The target is a volume per atom of 20.136 Å³ for ScTaSbP (P-6m2), within 0.007 Å³. The setting to vary is the strain along [0001] under uniaxial stress. Each run uses PET-MAD-S 1.6 in UPET. We can run the calculation at -1.2, 0, +1.2 and +2.4 % only.

We begin at 0 % and get 20.093 Å³.

The current value is too low. Physics tells us that stretching a crystal usually gives it more volume. This points to +1.2 %, which gives 20.137 Å³.

This meets the target 20.136 Å³. No further runs are needed.